For TiB2 (P6/mmm), we ask which share of Ti replaced by Hf gives a mean nearest-neighbour distance of 2.04 Å, with a tolerance of 0.01 Å, and answer it with PBEsol runs in Quantum ESPRESSO. Runs can be performed at 0, 33.3, 66.7 and 100 %, but not at any intermediate setting.

A first run at 0 % gives 1.95 Å. A value that is too low at an end setting leaves only one direction open. Moving that way, we try 33.3 % next and find 1.97 Å. Not far enough yet. Continuing to 66.7 % gives 2.00 Å. The trend is right but the step was too short, so we run at 100 % and get 2.04 Å. That result meets the target of 2.04 Å within the tolerance, and we stop after four runs.

The table below lists all runs described above, in the order in which they were made.

| share replaced (%) | mean nearest-neighbour distance (Å) |
|---|---|
| 0 | 1.95 |
| 33.3 | 1.97 |
| 66.7 | 2.00 |
| 100 | 2.04 |